We had 10 crystals that contain tellurium and wanted one with a minimum direct gap of 5.3 eV, give or take 0.1 eV. Each candidate took its own optB88-vdW calculation in CP2K 2026.2, one after the other. The structures we used had already been relaxed with r2SCAN, a different method from the one used here. The mean atomic mass of every candidate was already known and was listed as follows.

| candidate | mean atomic mass (u) |
|---|---|
| Zn4CdTe4Se (R3m) | 96 |
| BaTeF6 (Fdd2) | 47 |
| Pb2TeS (R-3m) | 144 |
| ZnCdTe2 (Pmn2_1) | 108 |
| Al2GaIn5Te8 (C2) | 107 |
| ZnCd4Te5 (R3m) | 115 |
| ZnTe (R3m) | 96 |
| SrTe2C2N2 (C2/c) | 56 |
| ZnPb2Te2Se (P3m1) | 136 |
| ZnCdTe2 (P3m1) | 108 |

We relied on a trend from earlier results for crystals that contain tellurium: a higher mean atomic mass mostly came with a smaller minimum direct gap.

The search began with ZnCdTe2 (P3m1), at 0.6 eV. That was too low, so the next crystal had a lower mean atomic mass. It was SrTe2C2N2, with 56 u, and it gave 2.4 eV. To bring the value up, the next pick had a lower mean atomic mass. It was BaTeF6, whose mean atomic mass was 47 u, and the result was 5.3 eV. This was the crystal we wanted, so we stopped there.